The workflow varies the biaxial strain in its plane for VWSe4 (single layer). It stops when the calculated mean nearest-neighbour distance is within 0.0010 Å of 2.4885 Å. All runs use PBEsol in GPAW. Only the settings 0, +1, +2 and +4 % are available for runs.

The starting setting is +4 %. The calculated value there is 2.5138 Å.

The value so far is too high. Since stretching a crystal usually moves its atoms apart, the next setting is taken from the side this points to. That setting is +1 %. It gives 2.4945 Å.

A linear estimate from the last two runs puts the target near +0.1 %. The closest setting that can be used is 0 %. It gives 2.4889 Å.

The target of 2.4885 Å is reached within the tolerance. The search stops after three runs.